### Searching crystals that contain bismuth for a chosen minimum direct gap

The task is to find which of 11 crystals that contain bismuth has a minimum direct gap of 3.49 eV, within 0.09 eV. We shall calculate the minimum direct gap with LAK in VASP, taking one candidate after another. A separate method, PBEsol, was used to relax the crystal structures before these calculations were run. Before we start, here is the mean atomic mass of each candidate, which is known in advance.

| candidate | structure | mean atomic mass (u) |
|---|---|---|
| BiVO4 | P2/m | 53.99 |
| Y2Ni2BiSb | R3m | 104.32 |
| Li7BiO6 | R3 | 25.25 |
| TaPb2BiO6 | Fm-3m | 90.03 |
| NbBiO4 | Cmmm | 60.98 |
| NaBiS2 | R-3m | 74.02 |
| Sr2NbBiO6 | P4/mmm | 57.31 |
| NaTi2BiO6 | P4mm | 42.37 |
| Al3BiO6 | R3 | 38.59 |
| AgBi2S3Cl | P2_1/m | 93.92 |
| TlBiS2 | R-3m | 119.37 |

We can use earlier results for crystals that contain bismuth here: those with a higher mean atomic mass mostly have a smaller minimum direct gap, so this guides the choice. First, BiVO4: the calculation gives 0.15 eV. We are below the target, so we go to Al3BiO6, whose mean atomic mass is lower at 38.59 u. This gives 3.49 eV. That is within the tolerance. Al3BiO6 has the required value, 3.49 eV, found in two runs.